# Screening crystals that contain oxygen for a chosen density

We are looking among 10 crystals that contain oxygen for one with a density of 5.175 g/cm³, give or take 0.100 g/cm³. Each candidate is calculated separately with PBE in VASP. This table gives the known mean atomic mass for every candidate.

```
candidate     structure  mean atomic mass (u)
RuSO               Cmmm                  49.7
ScTaSn2O6          Amm2                  55.9
BaSr2MgGe2O8      P-3m1                  43.6
SrSc2HfO6           R32                  45.2
Nb3VO8             Cmmm                  38.1
Ta2Ge2O7          Fd-3m                  56.3
Si2SbAs3O14          P3                  31.3
Ta3SbO10           Pmm2                  58.9
SrZrTi2O6        P4/mmm                  37.1
HfSi2O6            C2/c                  36.7
```

For crystals that contain oxygen, earlier results point to a pattern: when the mean atomic mass is higher, the density is mostly higher as well. We choose candidates with that in mind. First up is SrSc2HfO6, which gives 5.783 g/cm³. That is too high, so the next pick has a lower mean atomic mass: Nb3VO8, at 38.1 u. It gives 5.450 g/cm³. From the last two results, a straight line gives a mean atomic mass of about 32.2 u. Closest among the rest is Si2SbAs3O14 at 31.3 u, which gives 3.740 g/cm³. Drawing a line through the last two points, the target sits near a mean atomic mass of 37.0 u. SrZrTi2O6 comes closest with 37.1 u and gives 5.212 g/cm³. That matches the target 5.175 g/cm³ within the tolerance, so this is the crystal we wanted.